Looking through crystals that contain zinc for a given minimum direct gap

Which of these 11 crystals that contain zinc has a minimum direct gap of 2.857 eV, within 0.100 eV? I answered this with PBEsol calculations in Quantum ESPRESSO, one candidate after another.

For reference, here is the mean nearest-neighbour distance of every candidate from earlier calculations.

| candidate | mean nearest-neighbour distance (Å) |
|---|---|
| ZnCdSeS (Pmm2) | 2.4178 |
| ZnAlGaS4 (I-4) | 2.2762 |
| Zn4Hg4Se3S5 (Cm) | 2.3982 |
| ZnBe2F6 (C222) | 1.5892 |
| ZnSiO3 (Ibam) | 1.6892 |
| ZnCdSn4O10 (Amm2) | 2.0337 |
| ZnS (P6_3mc) | 2.3177 |
| La2TiZnO6 (Fm-3m) | 2.0911 |
| Cs2ZnS2O6 (R-3m) | 1.8751 |
| ZnIn2Te4 (I-4) | 2.6960 |
| CsZnP (P-6m2) | 2.7936 |

I rely on a trend seen in earlier results for crystals that contain zinc: those with a larger mean nearest-neighbour distance mostly have a smaller minimum direct gap.

My first calculation is for ZnBe2F6. The result is 6.043 eV. To bring the value down I go to a larger mean nearest-neighbour distance: ZnAlGaS4 at 2.2762 Å gives 2.819 eV. ZnAlGaS4 meets the target with 2.819 eV, after two runs.